Determination of the pressure that sets the Fermi velocity of CoPdO2 (R-3m)

This search looks for the pressure that gives CoPdO2 (R-3m) a Fermi velocity of 4.703 ×10⁵ m/s, allowing 0.040 ×10⁵ m/s. All runs are done in VASP with PBE. For this search, runs are limited to 0, 3, 6 and 12 GPa.

The search starts at 0 GPa, which gives 4.264 ×10⁵ m/s.

Because the starting setting lies at the edge of the range and its result is too low, the remaining settings all lie on one side. Of these, 3 GPa is run next and yields 4.474 ×10⁵ m/s.

Fitting a straight line to the last two results puts the target near 6.3 GPa. The run is made at 6 GPa, the nearest available setting, and gives 4.689 ×10⁵ m/s.

The value is within the tolerance. The search ends.